# Matching a set substitution energy within a group of point defects in crystals that contain silicon

A substitution energy of 3.572 eV, within 0.100 eV, is sought among 10 point defects in crystals that contain silicon. Candidates are calculated one after another with LDA in Quantum ESPRESSO 7.5.

The distance to the site's neighbours of every candidate is known from earlier calculations. It is listed in the following table.

```json
[
  {"candidate": "SiGe", "crystal structure": "Pmm2", "defect": "C-doped, cell of 24 atoms", "mean distance to neighbours (Å)": 2.01},
  {"candidate": "SiC", "crystal structure": "R3m", "defect": "B-doped, cell of 40 atoms", "mean distance to neighbours (Å)": 1.93},
  {"candidate": "ZrHf2TiSi8", "crystal structure": "Pm", "defect": "As-doped, cell of 24 atoms", "mean distance to neighbours (Å)": 2.68},
  {"candidate": "MoSiC2", "crystal structure": "P3m1", "defect": "As-doped, cell of 32 atoms", "mean distance to neighbours (Å)": 2.41},
  {"candidate": "Si3Ge3N8", "crystal structure": "Pm", "defect": "C-doped, cell of 28 atoms", "mean distance to neighbours (Å)": 1.84},
  {"candidate": "SnSiO4", "crystal structure": "Cmmm", "defect": "In-doped, cell of 24 atoms", "mean distance to neighbours (Å)": 2.08},
  {"candidate": "MgAl2InSi2", "crystal structure": "Pmn2_1", "defect": "Sb-doped, cell of 24 atoms", "mean distance to neighbours (Å)": 2.96},
  {"candidate": "CoNi3Si8", "crystal structure": "Pmmm", "defect": "Zn-doped, cell of 24 atoms", "mean distance to neighbours (Å)": 2.43},
  {"candidate": "HfTi3Si8", "crystal structure": "C222", "defect": "V-doped, cell of 24 atoms", "mean distance to neighbours (Å)": 2.63},
  {"candidate": "TiSiO4", "crystal structure": "Cmmm", "defect": "Ta-doped, cell of 24 atoms", "mean distance to neighbours (Å)": 1.96}
]
```

Earlier results for point defects in crystals that contain silicon show that those with a larger distance to the site's neighbours mostly have a lower substitution energy. This trend guided the choice of candidates.

1. The search begins with Sb-doped MgAl2InSi2, which gives 0.079 eV.
2. This falls short of the target. B-doped SiC is chosen next, since its distance to the site's neighbours of 1.93 Å is smaller. The result is 2.107 eV.
3. This is too low. A crystal with a smaller distance to the site's neighbours is next. This is C-doped Si3Ge3N8, with a distance to the site's neighbours of 1.84 Å. It gives 3.628 eV.

This is the crystal that was looked for. No further crystals were checked.